# Density of Ta2HgMo (Heusler) as a function of pressure

Using the unnamed code with LDA, runs for Ta2HgMo (Heusler) at different values of pressure are made until the density comes within 0.04 g/cm³ of 16.56 g/cm³. We can run at 0, 4, 8 and 12 GPa, with nothing in between.

Run 1, at 0 GPa, comes out at 16.03 g/cm³. Result too low at this point. It is known that pressure raises the density. Following that, 4 GPa was tried and gave 16.31 g/cm³. A straight line through the last two runs reaches the target near 7.6 GPa. The nearest available setting is 8 GPa, which gives 16.58 g/cm³. Close enough to 16.56 g/cm³. Done after three runs.